The biaxial strain in the (010) plane at which the density of CuHg3S4 (Pmm2) reaches 7.32 g/cm³, within 0.01 g/cm³, was determined from PET-OMAD-S calculations performed with UPET 0.3.1. Runs can be performed only at the settings -2, -1, 0, +1 and +2 %, and no intermediate values are accessible.

The search was started at 0 %, where 7.25 g/cm³ was found. The value obtained so far was too low. Since stretching a crystal usually lowers its density, the search moved to -1 %, which gave 7.33 g/cm³. Agreement within the tolerance was thereby reached after two runs, and the search was ended. Exactly 7.32 g/cm³ would be reached at approximately -0.88 %, as estimated by interpolation between the runs.